### Matching a wanted surface energy within films that contain tantalum

Target: a surface energy of 1.309 J/m² within 0.090 J/m², among 12 films that contain tantalum. Each candidate is calculated in turn with SevenNet-0 in SevenNet.

The table lists the mean nearest-neighbour distance of each candidate, as obtained in earlier calculations.

| candidate | crystal structure | film | mean nearest-neighbour distance (Å) |
|---|---|---|---|
| TaC(110) | rock salt | 6.3 Å | 2.1434 |
| ScTaO4(010) | C2/c | 16.2 Å | 1.9490 |
| YTaO4(010) | P2/c | 11.1 Å | 1.9736 |
| HfTa2O6(10-10) | P-3m1 | 12.6 Å | 2.0195 |
| TaMoN2(10-10) | P-3m1 | 7.4 Å | 2.1263 |
| Ta2NbSi6(001) | C222 | 6.6 Å | 2.5865 |
| LaTaO4(001) | P2_1/c | 7.6 Å | 1.9872 |
| TaNb4Ru5(100) | C2/m | 19.9 Å | 2.6332 |
| TaNO(001) | P2_1/c | 5.1 Å | 1.9275 |
| TaBO4(110) | I4_1/amd | 8.8 Å | 1.5790 |
| Ta5RuW4(110) | P4/mmm | 6.8 Å | 2.7032 |
| TiTaW2(010) | Cmm2 | 9.0 Å | 2.6860 |

Among films that contain tantalum, those with a larger mean nearest-neighbour distance have mostly had a higher surface energy in earlier results, and the choice of candidates follows this. The first candidate is Ta2NbSi6(001), with a surface energy of 1.645 J/m². Too high. Next is TaC(110), whose mean nearest-neighbour distance is smaller at 2.1434 Å, giving 2.793 J/m². Contrary to the rule of thumb, the value for TaC(110) departs from the target. Other factors than mean nearest-neighbour distance matter, and the search goes on. To bring the value down, TaBO4(110) with a smaller mean nearest-neighbour distance (1.5790 Å) is calculated next: 1.352 J/m². With the result inside the tolerance of the target, this crystal is the one sought. The search took three runs.